The aim is to find, among 11 crystals that contain sodium, one with a band gap of 6.2 eV to within 0.1 eV. Candidates are calculated one after another using WC in GPAW. The calculations start from structures previously relaxed with r2SCAN. Each candidate's mean atomic mass, known beforehand, is given in the following table.

```
candidate    structure  mean atomic mass (u)
NaSn5          P-42_1m                   103
NaLaPb2O6       P4/mmm                    67
Na3YBr6          Fm-3m                    64
NaAuO2            C2/m                    63
NaHf2FeO6         Amm2                    53
Cs5Rb6NaO12       Pmm2                    58
NaSrHfNbO6       F-43m                    48
NaTeHO4         P2_1/c                    31
NaPb5          P-42_1m                   176
KNaSb2O6            R3                    40
Na3AlF6          Fm-3m                    21
```

Among crystals that contain sodium, a higher mean atomic mass has mostly gone with a smaller band gap in earlier results. The choice of candidate follows this.

As a starting point, Na3YBr6 is calculated, giving a band gap of 3.2 eV.

This is too low, so a crystal with a lower mean atomic mass comes next: Na3AlF6, whose mean atomic mass is 21 u. It gives 6.2 eV.

This crystal is therefore the one sought, and the search ends.